Here the goal is a maximum zone-centre phonon frequency without LO shift of 140.16 cm⁻¹ for CuAu2Sn (Heusler), to within 0.80 cm⁻¹, by adjusting the pressure. I did the calculations with PBEsol in VASP 6.6.1. For this I'm restricted to runs at 0, 2, 4 and 6 GPa.

I started at 0 GPa and got 129.14 cm⁻¹.
A run at one limit of the range gave a value that is too low. The search can only move inward from there. Next comes 2 GPa, with a result of 134.72 cm⁻¹.
The straight line through the last two results hits the target around 3.9 GPa. The closest setting is 4 GPa, and that gives 139.86 cm⁻¹.
This is close enough to 140.16 cm⁻¹, so no further runs were needed.

The table below lists all of these runs in the order I ran them.

```
pressure (GPa),"max. phonon at Γ, no LO shift (cm⁻¹)"
0,129.14
2,134.72
4,139.86
```